## Matching a required volume per atom within a set of crystals of space group Cm

Using SIESTA 5.4.2 at the PBE level, I search 12 crystals of space group Cm for a volume per atom of 33.09 Å³, with a tolerance of 0.80 Å³, calculating one candidate at a time.

I use the known mean atomic mass of the candidates, given below, to guide the search.

```
candidate,mean atomic mass (u)
Zn4CdSeS4,58.1
In3SbTe5Se,118.3
Al3In3Bi2SbAs3,99.2
Si3Ge8Sn2Pb,79.3
AlIn6As5P2,82.3
Al3GaO6,24.7
ScGa2N3,37.7
Si7C5,21.4
Al4Ga2InAs6P,60.2
Cd8Te6SeS,111.0
Sn3TeSeS,99.1
GaInSbP,84.3
```

I guide the selection by a trend seen in earlier results for crystals of space group Cm: a higher mean atomic mass mostly comes with a larger volume per atom. AlIn6As5P2 is calculated first and gives 28.15 Å³. The result falls short of the target. I therefore choose Al3In3Bi2SbAs3, whose mean atomic mass is higher at 99.2 u, and obtain 31.10 Å³. Drawing a straight line through the two most recent results, I place the target at a mean atomic mass of about 110.6 u. Among those left, Cd8Te6SeS (111.0 u) lies nearest and gives 33.51 Å³. This crystal is the one sought, as its value is close enough to 33.09 Å³ to meet the tolerance.